Aim of these runs: find the strain along [010] under uniaxial stress at which the band gap of MgGeO3 (Cmcm) comes to 2.728 eV within 0.006 eV. Method: PBEsol, program: GPAW 26.7.0. Before these calculations I had relaxed all crystal structures with r2SCAN. Runs are possible at 0, +0.75, +1.5 and +2.25 % only, so I have to work with those points.

Run 1, at +2.25 %, gives 2.647 eV. My first run was at one end of the range of settings, and its value came out too low. That leaves only settings on one side, so I ran +0.75 % next. It gives 2.732 eV. This is close enough to 2.728 eV, and the search ends. For exactly 2.728 eV, interpolation between the runs gives a setting of about +0.821 %.